Search over biaxial strain in the (100) plane for a target mean nearest-neighbour distance of Al3In2P5 (Imm2)

The target was a mean nearest-neighbour distance of 2.4140 Å, within 0.0030 Å, for Al3In2P5 (Imm2), to be reached by choosing the biaxial strain in the (100) plane. The calculations were done with PBEsol in the unnamed plane-wave code. The calculations could be set up only at the following settings: -2, -1, 0, +1 and +2 %.

A first run was made at 0 %, giving 2.3946 Å. The last value was too low. The next setting, +2 %, was taken from the side indicated by the fact that stretching a crystal usually moves its atoms apart, and the run gave 2.4220 Å. A linear estimate from the last two runs put the target at about +1.4 %, so the next run was at +1 %, the closest setting available. It gave 2.4085 Å. No setting met the target. The target of 2.4140 Å lay between the results for the neighbouring settings +1 % and +2 %, but neither result was within the tolerance. The closest was +1 %, with 2.4085 Å. A straight line between the two results reaches the target at about +1.4 %.